The target is an effective hole mass of 1.261 mₑ, with a tolerance of 0.040 mₑ, and the candidates are 10 crystals that contain scandium. Their effective hole mass is calculated individually with SCAN in VASP 6.6.1. All calculations use structures relaxed beforehand with PBEsol. The band gap of each candidate is known from earlier calculations and is listed in the following table.

| candidate | structure | band gap (eV) |
|---|---|---|
| ScFeSb2O6 | R3m | 1.80 |
| ScNbO4 | P-4m2 | 2.25 |
| ScAl5N6 | P3m1 | 3.43 |
| YSc3In3N7 | R3m | 1.20 |
| ScGaInN3 | Imm2 | 1.43 |
| Sc3In2N5 | R-3m | 1.60 |
| Sc2AlInN4 | R-3m | 1.80 |
| YSc3Ga3N7 | R3m | 0.90 |
| YScN2 | R-3m | 0.37 |
| YSc2GaN4 | Pmmm | 0.94 |

The selection relies on a trend found earlier for crystals that contain scandium: a larger band gap mostly accompanies a larger effective hole mass.

The search begins with YSc2GaN4. Its effective hole mass is 0.397 mₑ. Too low a result calls for a larger band gap. The candidate ScAl5N6, at 3.43 eV, gives 1.469 mₑ. Since the value is too high, the search moves to a smaller band gap and takes ScFeSb2O6 (1.80 eV), which yields 1.280 mₑ. This crystal is therefore the one sought, and the search ends.